At what biaxial strain in the (0001) plane does the volume per atom of LaRu3Si2 (P6/mmm) come to 16.121 Å³, within 0.020 Å³? To find out, we ran PBEsol calculations in Quantum ESPRESSO 7.5 at several settings. The settings open to us are -1.2, 0, +1.2 and +2.4 %, and no runs are possible in between.

The first run, at 0 %, gives 16.319 Å³. Our current value is too high. Physics points the way here: stretching a crystal usually gives it more volume. Following that, we moved to -1.2 % and obtained 16.122 Å³. That is close enough to the target of 16.121 Å³, and no further runs are needed.